Goal: the biaxial strain in the (0001) plane that brings the volume per atom of Ti4C3N (R-3m) to 9.808 Å³, within 0.020 Å³. Each run is a calculation with PBE in VASP 6.6.1. The setup allows runs at -2.25, -1.5, -0.75 and 0 %, with no settings in between or beyond these.

The first run, at 0 %, gives 10.034 Å³. So far the result is too high. It is known that stretching a crystal usually gives it more volume. That points to -1.5 % as the next setting, and it gives 9.809 Å³. The result is within the tolerance, so no further runs are needed. The search took two runs in total.